Tuning the in-plane stress of Nb3W4Mo (Cmm2) by biaxial strain in the (001) plane

Target: an in-plane stress of -8.261 GPa for Nb3W4Mo (Cmm2), within 0.800 GPa. Calculations with PBE in VASP 6.6.1 search over biaxial strain in the (001) plane. The search is limited to runs at -2, -1, +1 and +2 %.

A first calculation at -1 % yields -4.077 GPa.

It is known that more stretching needs more tensile stress. With the current value too high, the next setting is -2 %, giving -8.551 GPa. That meets the target of -8.261 GPa within tolerance. The search stops here, after two runs.